Selecting by effective hole mass from a set of crystals that contain bismuth

The task is to find, among 8 crystals that contain bismuth, one whose effective hole mass is 2.221 mₑ to within 0.070 mₑ. Each candidate is calculated in turn with LDA in Quantum ESPRESSO 7.5. We start from known values. The band gap of each candidate has been calculated before, and the table shows the results.

| candidate | structure | band gap (eV) |
|---|---|---|
| Ba2TaBiO6 | Fm-3m | 2.6 |
| Li2NbBiO6 | R3 | 1.6 |
| Ba6Na2BiSbO12 | R-3 | 2.2 |
| NbBiC2 | R3m | 0.4 |
| K2SnBiAsS6 | P3 | 1.3 |
| Ba3NaBiO6 | R-3c | 2.1 |
| TaPb2BiO6 | Fm-3m | 0.3 |
| YGaBiN3 | P3m1 | 0.5 |

We can be guided by a trend seen before in crystals that contain bismuth: those with a larger band gap mostly have a larger effective hole mass. Starting with Li2NbBiO6, we find an effective hole mass of 1.988 mₑ. This is too low, so we turn to a crystal with a larger band gap: Ba3NaBiO6, with 2.1 eV. It gives 2.036 mₑ. The result is below the target. The next candidate should have a larger band gap, so we take Ba6Na2BiSbO12 (2.2 eV) and obtain 2.254 mₑ. The result fits the target of 2.221 mₑ, so this is the crystal we wanted. In all, the search took three runs.